Finding the strain along [0001] under uniaxial stress that gives ZnGeN2 (R3m) the maximum zone-centre phonon frequency without LO shift I want

The question is at which strain along [0001] under uniaxial stress the maximum zone-centre phonon frequency without LO shift of ZnGeN2 (R3m) reaches 772 cm⁻¹, within 1 cm⁻¹, and PET-OMAD-S+D3(BJ) calculations in UPET 0.3.1 are used to find it. Runs are only possible at -2, -1, 0, +1 and +2 %, so the answer has to come from one of those settings.

Starting at 0 %, the calculation yields 779 cm⁻¹. The result lies above the target, and a second run at +1 % is needed to see which way the value moves. It comes out at 772 cm⁻¹. That meets the target within the tolerance, so we can stop here.